**Electron affinity across films with (11-20) faces: a screening study**

Among 9 films with (11-20) faces, the search is for one with an electron affinity of 3.929 eV within 0.060 eV, using r2SCAN+D4 calculations in the unnamed plane-wave code, one candidate at a time. Before these calculations, all structures were relaxed with PBEsol.

Each candidate's band gap, known from earlier calculations, appears in the following table.

| candidate | crystal structure | film | band gap (eV) |
|---|---|---|---|
| Zn2Hg3Te4Se(11-20) | R3m | 8.8 Å | 1.35 |
| In2AsP(11-20) | R3m | 8.5 Å | 1.42 |
| ZnHgSeS(11-20) | P3m1 | 4.0 Å | 2.34 |
| Na3I2Br(11-20) | P-6m2 | 6.5 Å | 4.23 |
| GaInSb2(11-20) | R3m | 6.7 Å | 0.22 |
| GaIn3N4(11-20) | R3m | 8.6 Å | 0.69 |
| InF3(11-20) | R-3c | 10.8 Å | 3.75 |
| Al2GaAs3(11-20) | P3m1 | 8.0 Å | 1.37 |
| Al2O3(11-20) | R-3 | 9.6 Å | 4.41 |

In earlier results for films with (11-20) faces, the electron affinity is mostly smaller where the band gap is larger. This is used to choose the next candidate. The first candidate is Al2GaAs3(11-20), with an electron affinity of 4.142 eV. With the result too high, In2AsP(11-20) is chosen for its larger band gap of 1.42 eV. It yields 3.880 eV. That value lies close enough to 3.929 eV, and this crystal ends the search after two runs.